Search over biaxial strain in the (0001) plane for a target mean nearest-neighbour distance of Al2PN (R3m)

For Al2PN (R3m), I searched for the biaxial strain in the (0001) plane that brings the mean nearest-neighbour distance to 2.046 Å ± 0.001 Å. All runs used PBE in Quantum ESPRESSO. I can only run calculations at the following settings: -1.5, -0.75, 0, +0.75 and +1.5 %.

I began with a run at 0 %, which gave 2.042 Å.

At this point the result is too low. I know that stretching a crystal usually moves its atoms apart, so the next setting to try is +1.5 %. It gave 2.051 Å.

A straight line through the last two runs reaches the target at about +0.67 %. The nearest available setting is +0.75 %, which gave 2.046 Å.

The result lies within the tolerance of the target, so no further runs are needed.